## Finding the share of Si replaced by Sn that gives SiO2 (P6_322) the wanted volume per atom

For SiO2 (P6_322), we want the share of Si replaced by Sn at which its volume per atom equals 19.5 Å³ within 0.4 Å³. Runs with PBEsol in VASP 6.6.1 settle this. Calculations were possible only at 0, 25, 50, 75 and 100 %.

At 100 %, the first calculation gives 24.0 Å³.

Our first run used the outermost setting there is, and the value it gave is too high. That leaves just one side to explore, so we move on to 75 %, which yields 21.4 Å³.

Going by a straight line through the last two runs, the target lies at about 57 %. So the next run is at 50 %, the nearest possible setting, which gives 19.2 Å³.

With this result inside the tolerance, we can stop the search.